At which biaxial strain in the (0001) plane does the strain normal to the plane of Zn3Hg3SeS5 (P3m1) come to 1.13 %, within 0.20 %? This is answered with WC in SIESTA. Values can be obtained at -2, -1, +1 and +2 %, but not in between.

A first run is made at -1 %. The result is 0.78 %.

The result so far is too low. Since a crystal that is stretched in a plane usually gets thinner across it, the next setting is -2 %. It gives 1.58 %.

Between -2 % and -1 % there is no further setting. The target of 1.13 % falls between their results, but neither lies within the tolerance. So the search stops here. The closer one is -1 %, giving 0.78 %. A linear estimate places the target at about -1.4 %.